### Tuning the lattice parameter b of Ba2SrTi3O9 (Cmmm) through the pressure

The lattice parameter b of Ba2SrTi3O9 (Cmmm) should come to 16.3205 Å, within 0.0300 Å. The question is which pressure achieves this, and rigid-ion Morse calculations in LAMMPS settle it. The calculations could be run only at 0, 5, 10 and 20 GPa.

We start at 0 GPa. The result is 16.8700 Å. A known effect guides the next step: pressure usually shortens the lattice parameters. The value so far is too high. So the search moves to 10 GPa. That run gives 16.5711 Å. A linear estimate from the last two runs puts the target near 18.4 GPa. We run at 20 GPa, the nearest setting. The result is 16.3333 Å. This meets the target closely enough, and the search ends.